## Locating the biaxial strain in the (0001) plane that yields a desired density for AlInO3 (R3m)

The aim is a density of 5.793 g/cm³ (tolerance 0.020 g/cm³) for AlInO3 (R3m), to be reached by varying the biaxial strain in the (0001) plane. Calculations use MACE-MPA-0 in MACE. Only the settings -2.4, -1.2, 0, +1.2 and +2.4 % are admissible for the calculations.

We start at 0 % and obtain 5.615 g/cm³. The value obtained so far is too low. It is known that stretching a crystal usually lowers its density, so the search moves to -2.4 % and obtains 5.789 g/cm³. The result is close enough to the target of 5.793 g/cm³, so no further runs are needed.